For ZrPbBr6 (single layer), the aim is to find the biaxial strain in its plane at which the mean nearest-neighbour distance comes to 2.698 Å within 0.001 Å. Calculations with r2SCAN, carried out in GPAW 26.7.0, settle the matter. It should be kept in mind that the available settings are restricted to -3, -1.5, 0, +1.5 and +3 %, and no calculation can be performed between or beyond them.

Starting at 0 %, one obtains 2.690 Å.
It is known that stretching a crystal usually moves its atoms apart. With the current value too low, this fixes the side on which the search must continue, and the run with +1.5 % returned 2.694 Å.
On a linear estimate based on the last two runs the target lies at roughly +3.0 %. Of the settings available, +3 % comes closest, and there the result is 2.698 Å.
That is close enough to 2.698 Å, so no further run is needed.